### Selecting from films with (010) faces that contain phosphorus a crystal of given electron affinity

This section follows a search among 8 films with (010) faces that contain phosphorus for an electron affinity of 4.43 eV, within 0.02 eV, in which the candidates are calculated one at a time with r2SCAN in GPAW. All structures had first been relaxed with PBE, and the present calculations were carried out on these relaxed structures.

As a starting point, the following table lists the band gap for each candidate, as known from earlier calculations.

```
candidate            crystal structure                    film  band gap (eV)
Al5Ga5In5As9P6(010)                  –  10 Å, P at the surface          1.108
Ga3As2P(010)                      Imm2                  12.0 Å          1.339
In4SbAsP2(010)                      Cm                   8.7 Å          1.232
Ga4SbAs2P(010)                      Cm                   4.1 Å          1.740
GaAlP2(010)                     Pmc2_1                   6.7 Å          1.887
Al2GaAsP2(010)                    Imm2                  17.8 Å          1.319
Al3GaAs3P(010)                      Cm                  10.0 Å          1.169
B5P3N2(010)                       Imm2                  14.8 Å          0.186
```

Earlier results for films with (010) faces that contain phosphorus show that those with a larger band gap mostly have a smaller electron affinity. This guides the choice among the candidates. A first calculation, for GaAlP2(010), gives 3.96 eV. The value is below the target, and the next candidate is therefore Ga3As2P(010), whose band gap of 1.339 eV is smaller. Its result is 3.95 eV. The result for Ga3As2P(010) has moved away from the target, against the rule of thumb, so the band gap cannot be all that counts. The search nevertheless goes on. To raise the result, a crystal with a smaller band gap is chosen, namely Al3GaAs3P(010) at 1.169 eV, and it yields 4.43 eV. This is the crystal that was sought, and the search ends here.